PET-OMAD-S calculations with UPET 0.3.1 locate the biaxial strain in the (001) plane giving TiSi2C3 (I-4m2) an in-plane stress of 3.198 GPa (tolerance 0.300 GPa). Calculations are available only at -1, -0.5, +0.5 and +1 %.

We begin at -0.5 % and obtain -1.653 GPa.

The value is too low. Since more stretching needs more tensile stress, the next setting is +0.5 %, which gives 1.604 GPa.

A linear estimate from the last two runs points to about +0.99 %. We run the nearest setting, +1 %, and obtain 3.138 GPa.

This meets the target of 3.198 GPa within tolerance, ending the search after three runs.